Which of 9 point defects in crystals that contain carbon has a change in volume per atom of 6.045 %, within 0.300 %? The change in volume per atom is calculated with PBE in VASP, one candidate at a time. From earlier calculations, the distance to the site's neighbours is known for each candidate. The values are:

| candidate | crystal structure | defect | mean distance to neighbours (Å) |
|---|---|---|---|
| ZnGeSeC | R3m | Br-doped, cell of 28 atoms | 2.6018 |
| TiNb2CN2 | P-3m1 | Pb-doped, cell of 24 atoms | 2.3767 |
| LaB4C2 | Amm2 | S-doped, cell of 28 atoms | 2.5834 |
| TaWCN | Pmm2 | 12.5% Nb | 2.2503 |
| TiSiC2 | P6_3mc | N-doped, cell of 32 atoms | 1.9413 |
| Nb3VC2 | P3m1 | 25% N | 2.1613 |
| Hf4AlInC2 | P-6m2 | Cd-doped, cell of 32 atoms | 3.2286 |
| HfTi2CN2 | I4/mmm | V-doped, cell of 30 atoms | 2.1928 |
| WSi3C4 | P3m1 | 5.56% Al | 2.0024 |

For point defects in crystals that contain carbon, earlier results link a larger distance to the site's neighbours to a larger change in volume per atom in most cases. Candidates are chosen with this in mind.

First, N-doped TiSiC2 is calculated. Result: −0.546 %. Too low. A crystal with a larger distance to the site's neighbours is chosen, S-doped LaB4C2 (2.5834 Å), and gives 13.409 %. Linear estimate from the last two results: a distance to the site's neighbours of about 2.2446 Å. The closest remaining candidate is TaWCN with 12.5% Nb, at 2.2503 Å. Result: −0.018 %. The last two results define a straight line that reaches the target at a distance to the site's neighbours of about 2.4007 Å. The next candidate, Pb-doped TiNb2CN2 (2.3767 Å), gives 5.919 %. The search ends with this crystal.